Searching among crystals of space group P4/mmm for a wanted volume per atom

Among 13 crystals of space group P4/mmm, we look for one with a volume per atom of 25.530 Å³, to within 0.600 Å³. Calculations use PBEsol in VASP, one candidate per run. The table below gives the known mean atomic mass of every candidate.

| candidate | mean atomic mass (u) |
|---|---|
| GePbSe2 | 109.4 |
| LiMg14MnO16 | 20.6 |
| K2HF | 24.6 |
| Ni4CuAgSb2 | 81.2 |
| Ca2SeS | 47.8 |
| NaBiS2 | 74.0 |
| Ba2YTaO6 | 64.1 |
| Co2PtSi3 | 66.2 |
| HfVSiC | 67.4 |
| In4Ni3Ag | 92.9 |
| La2GaBiBr3 | 113.7 |
| TiVCo4Sn2 | 71.5 |
| Mg5ZnO6 | 23.6 |

Among crystals of space group P4/mmm, a higher mean atomic mass has mostly gone with a larger volume per atom in earlier results, and this guides which candidate we try. First up is LiMg14MnO16, which gives 9.285 Å³. The result is below the target, which points to a crystal with a higher mean atomic mass. For In4Ni3Ag, with a mean atomic mass of 92.9 u, the value obtained is 15.985 Å³. That's too low, so next is a crystal with a higher mean atomic mass: La2GaBiBr3, at 113.7 u. It gives 32.357 Å³. From the last two results, a linear estimate places the target at a mean atomic mass of about 105.0 u. Among the candidates left, GePbSe2 with 109.4 u is nearest. It gives 25.221 Å³. This is the crystal we were looking for, so the search ends here.